**YZn (CsCl type): the strain along [001] under uniaxial stress needed for a target density**

The aim is the strain along [001] under uniaxial stress at which the density of YZn (CsCl type) comes to 5.868 g/cm³, within 0.004 g/cm³. The runs use PBEsol in the unnamed code. Only the settings -3, -1.5, 0, +1.5 and +3 % can be computed.

A first calculation at −1.5 % returns 5.891 g/cm³. The current value is too high, and stretching a crystal usually lowers its density. This points to 0 % as the next setting. It gives 5.867 g/cm³. The value falls within the tolerance, and no further runs are needed.